The aim here is to find the biaxial strain in the (001) plane at which the band gap of Ba2TiSnO6 (P4mm) reaches 4.207 eV, within 0.010 eV. The calculations use GLLB-SC in GPAW. The geometries were not relaxed in this step, but earlier with PBE. Calculations were possible only at -0.5, 0, +0.5 and +1 %.

Our first run is at 0 %, and it comes out at 4.348 eV.
The value is above the target. With only one run we cannot tell which direction helps, so we try +1 % as well, which gives 4.202 eV.
That is close enough to the target of 4.207 eV, and the search stops after two runs.